Aim: find the biaxial strain in the (001) plane at which PbTe (NiAs type) has a density of 8.22 g/cm³, within 0.02 g/cm³. Method: revPBE0, run in VASP. The choice is restricted to -4.5, -3, -1.5 and 0 %.

A first run is made at 0 %. It gives 7.77 g/cm³. The value so far is too low. Since stretching a crystal usually lowers its density, the next setting is −3 %, on the side this points to. It gives 8.05 g/cm³. Drawing a straight line through the last two results puts the target near −4.8 %. At −4.5 %, the nearest available, the value is 8.21 g/cm³. That meets the target of 8.22 g/cm³ within the tolerance, so no further runs are needed.

Each run is listed below in the order it was done.

```json
[
  {"strain (%)": 0, "density (g/cm³)": 7.77},
  {"strain (%)": -3, "density (g/cm³)": 8.05},
  {"strain (%)": -4.5, "density (g/cm³)": 8.21}
]
```